### Identifying a crystal with a given electron affinity among films that contain arsenic

Which of 13 films that contain arsenic has an electron affinity of 3.858 eV, within 0.030 eV? The electron affinity is calculated for one candidate at a time with revTPSS in VASP. The crystal structures had been relaxed with PBEsol before these calculations.

As a starting point, the table below gives the band gap of each candidate, taken from earlier calculations.

| candidate | crystal structure | film | band gap (eV) |
|---|---|---|---|
| AlGaInAs3(11-20) | P3m1 | 4.1 Å | 1.7 |
| In3AsPN(100) | Imm2 | 4.0 Å | 0.5 |
| GaIn4As4P(100) | I-4m2 | 8.4 Å | 1.0 |
| GaAs(110) | zinc blende | 10.0 Å | 0.7 |
| In3AsP2(11-20) | P3m1 | 8.4 Å | 1.3 |
| Al2InAs2P(100) | I-4m2 | 4.1 Å | 1.6 |
| Ga5As2P3(11-20) | R3m | 7.8 Å | 1.1 |
| KMgAs(11-20) | P6_3mc | 6.7 Å | 1.0 |
| Al3SbAs2(010) | Imm2 | 18.6 Å | 0.5 |
| In2SbAs(110) | – | 9 Å, Sb at the surface | 0.7 |
| AsP(11-20) | R3m | 9.1 Å | 0.2 |
| AlGa2SbAs2(100) | Imm2 | 4.1 Å | 1.1 |
| GaIn2As2P(010) | Cm | 8.3 Å | 1.2 |

In films that contain arsenic, as earlier results show, those with a larger band gap mostly have a smaller electron affinity. The search is directed accordingly.

A first calculation for GaAs(110) yields 4.231 eV.

Since the result is too high, the next candidate should have a larger band gap. We choose Ga5As2P3(11-20), with 1.1 eV, and obtain 4.114 eV.

Because this is too high, the search moves to In3AsP2(11-20), a crystal with a larger band gap of 1.3 eV. Its result is 3.842 eV.

No further crystals need to be examined, since this one meets the target within the tolerance.